# Crystals of space group C2/m: locating a crystal with a prescribed band gap

We searched 12 crystals of space group C2/m for a crystal whose band gap equals 1.31 eV to within 0.20 eV, calculating one candidate at a time with PBEsol in VASP 6.6.1. All crystal structures had been relaxed with PBE before these calculations.

For all candidates, the mean atomic mass had been determined previously. The values are listed below.

```json
[
  {"candidate": "NaBiO2", "mean atomic mass (u)": 66.0},
  {"candidate": "Ti6CN5", "mean atomic mass (u)": 30.8},
  {"candidate": "Sc3AlN4", "mean atomic mass (u)": 27.2},
  {"candidate": "CsYAg8", "mean atomic mass (u)": 108.5},
  {"candidate": "Sr4AlSbO8", "mean atomic mass (u)": 44.8},
  {"candidate": "Sc2Si2O7", "mean atomic mass (u)": 23.5},
  {"candidate": "InAu7O4", "mean atomic mass (u)": 129.8},
  {"candidate": "In2Ag3Ge2", "mean atomic mass (u)": 99.8},
  {"candidate": "CuAu2Sn3", "mean atomic mass (u)": 135.6},
  {"candidate": "MgSiO3", "mean atomic mass (u)": 20.1},
  {"candidate": "CoGe", "mean atomic mass (u)": 65.8},
  {"candidate": "Al6WMo", "mean atomic mass (u)": 55.2}
]
```

For crystals of space group C2/m, previous results indicated that a higher mean atomic mass was mostly accompanied by a smaller band gap. This trend was used to choose the next candidate. Starting with CsYAg8, we obtained 0.00 eV. The result was too low, so a crystal with a lower mean atomic mass was chosen next: NaBiO2, with a mean atomic mass of 66.0 u. It gave 1.52 eV. Since the value exceeded the target, the next candidate had a higher mean atomic mass. This was In2Ag3Ge2 (99.8 u), which gave 0.00 eV. The search ended without a match. From the results obtained and the rule that guided the search, the mean atomic mass of the wanted crystal was expected to lie between 66.0 u and 99.8 u, but none of the untried candidates fell in that range. The closest result was that of NaBiO2, at 1.52 eV.